# Biaxial strain in the (100) plane and the mean nearest-neighbour distance of In2Si2O7 (C2/m)

We search for the biaxial strain in the (100) plane that brings the mean nearest-neighbour distance of In2Si2O7 (C2/m) to 1.7479 Å within 0.0005 Å, using PBE+D3(BJ) in SIESTA. We can run calculations only at 0, +0.75, +1.5 and +2.25 %.

The first run, at 0 %, gives 1.7384 Å. The current result is too low, and stretching a crystal usually moves its atoms apart. The search therefore tries +0.75 % next and obtains 1.7415 Å. The straight line through the two latest runs hits the target at about +2.30 %. We take +2.25 %, the nearest setting, and obtain 1.7481 Å. That meets the target of 1.7479 Å within the tolerance, and the search stops.